Using LDA in Quantum ESPRESSO, we look for the biaxial strain in the (0001) plane at which CdSn3Se2S2 (R-3m) has a strain normal to the plane of -0.6 %, give or take 0.1 %. Runs are limited to -1, -0.5, +0.5 and +1 %, and no other setting can be chosen.

The first run, at -1 %, gives 1.2 %. The next run uses +0.5 %. It was chosen because the value so far is too high and because a crystal that is stretched in a plane usually gets thinner across it. The result is -0.6 %. With that, the target is reached within the tolerance and the workflow stops.